## Matching a required work function among films that contain sulfur

A work function of 3.947 eV, within 0.050 eV, is the target for a search among 11 films that contain sulfur. The calculations use PBEsol in Quantum ESPRESSO 7.5, one candidate after another. Each candidate's mean nearest-neighbour distance, as found in earlier calculations, appears in the table below.

| candidate | crystal structure | film | mean nearest-neighbour distance (Å) |
|---|---|---|---|
| Mn2SeS(11-20) | P3m1 | 6.0 Å | 2.33 |
| Ti3S4(0001) | P6_3/m | 6.7 Å | 2.33 |
| Ba2TiNbS6(10-10) | P-3m1 | 11.7 Å | 2.55 |
| HfSiS(100) | P4/nmm | 5.3 Å | 2.54 |
| PbS(110) | rock salt | 10.4 Å | 2.83 |
| ScS(001) | rock salt | 12.9 Å | 2.52 |
| NiCuSe2S2(110) | P2/m | 8.7 Å | 2.27 |
| Cr3S4(001) | C2/m | 15.5 Å | 2.29 |
| CrCuS2(11-20) | R3m | 6.9 Å | 2.23 |
| TiS(10-10) | NiAs type | 8.3 Å | 2.38 |
| Pb4SeS3(11-20) | R-3m | 10.5 Å | 2.84 |

Earlier results for films that contain sulfur show that those with a larger mean nearest-neighbour distance mostly have a smaller work function. This guides the choice among the candidates. The first candidate is Mn2SeS(11-20), with a work function of 4.978 eV. Too high, so the search moves to a larger mean nearest-neighbour distance. The choice is Ba2TiNbS6(10-10), with 2.55 Å, which gives 3.773 eV. A linear estimate from the last two results points to a mean nearest-neighbour distance of about 2.52 Å. The closest remaining candidate is ScS(001), at 2.52 Å, which gives 2.912 eV. This goes against the rule of thumb: the value for ScS(001) lies further from the target. Other factors besides the mean nearest-neighbour distance play a part. Since the value lies below the target, TiS(10-10) is chosen next for its smaller mean nearest-neighbour distance of 2.38 Å. It yields 3.953 eV. This crystal meets the target of 3.947 eV within the tolerance and is the one that was looked for.